Tuning the density of Ga4Te3S (P3m1) through the biaxial strain in the (0001) plane

The density of Ga4Te3S (P3m1) is to be brought to 5.19 g/cm³, within 0.01 g/cm³, by choosing the biaxial strain in the (0001) plane. Calculations use PBE+D3(BJ) in VASP 6.6.1. Only the settings -3, -2, -1 and 0 % are available for calculation.

Starting at -3 %, the result is 5.41 g/cm³.

The last result was too high. The relevant physical fact is that stretching a crystal usually lowers its density. Accordingly, -2 % was chosen next. This run gave 5.33 g/cm³.

The last two runs, joined by a straight line, point to about -0.3 %. The closest available setting, 0 %, gives 5.18 g/cm³.

This result matches the target of 5.19 g/cm³ within the tolerance. The search ends here, after three runs.